Determining the pressure needed for a given density of CuPt (P4/mmm)

The task is to find the pressure at which CuPt (P4/mmm) has a density of 16.93 g/cm³, allowing a deviation of 0.04 g/cm³. To do so, we perform calculations with WC in Quantum ESPRESSO 7.5. In the present case, a calculation can be run at 0, 3, 6, 9 and 12 GPa only.

At 3 GPa, the calculated value is 16.35 g/cm³. Our result is too low, and we use what is known to decide the next step. As pressure raises the density, the appropriate setting is 6 GPa. With it we obtain 16.55 g/cm³. A straight line through the last two results reaches the target at about 11.7 GPa. The nearest available setting is 12 GPa, which gives 16.92 g/cm³. With this result the target is met within the tolerance. In total the search required three runs.